## Finding the biaxial strain in the (0001) plane that gives Ga4C3 (R-3m) a chosen minimum direct gap

My aim was to find the biaxial strain in the (0001) plane for which the minimum direct gap of Ga4C3 (R-3m) comes to 2.952 eV with an accuracy of 0.020 eV. I did this with HISS in the unnamed plane-wave code. I could only run the calculations at -1.6, -0.8, 0, +0.8 and +1.6 %.

At 0 %, where I began, the value came out as 2.872 eV. The value was below the target, but with only one run I did not know in which direction to change the setting. I therefore tried +1.6 % next and got 2.660 eV. I drew a straight line through my last two results, which crosses the target near -0.60 %. The nearest setting available was -0.8 %, giving 2.947 eV. That is close enough to the target of 2.952 eV, and the search ended after three runs.